Bulk modulus of Ge3Sn3N8 (Imm2) as a function of share of Ge replaced by Si

The aim is to find the share of Ge replaced by Si at which the bulk modulus of Ge3Sn3N8 (Imm2) reaches 234.4 GPa, within 1.0 GPa. Calculations with r2SCAN in the unnamed code are used to answer this. Calculations are available only at 0, 33.3, 66.7 and 100 %, so the question can be answered only for these settings.

The search begins at 0 %, where the result is 206.4 GPa.

Because the opening run at the extreme end of the range already produced a value below the target, the search could move in one direction only. At 33.3 % the result was 214.2 GPa.

Further along in the same direction, at 100 %, the calculation gives 233.7 GPa, as the previous step was too short.

That value is acceptable, and the search is complete.